## Share of Se replaced by S as a control on the lattice parameter a of Sc2GeSe4 (I-4m2)

The task was to find the share of Se replaced by S that brought the lattice parameter a of Sc2GeSe4 (I-4m2) to 5.20 Å, within 0.01 Å. Calculations were done with PET-OMAD-S in UPET 0.3.1. Runs were possible only at 0, 25, 50, 75 and 100 %.

The first run, at 0 %, gave 5.43 Å.

Because the first run, at an extreme setting, already gave a value that was too high, the search could only move in one direction. 25 % came next and gave 5.36 Å.

From a straight line through the last two points, the target lay at about 82 %. The run at 75 %, the nearest setting, gave 5.27 Å.

The previous step fell short, so 100 %, further along, came next. It gave 5.19 Å.

This met the target of 5.20 Å within the tolerance after four runs in total.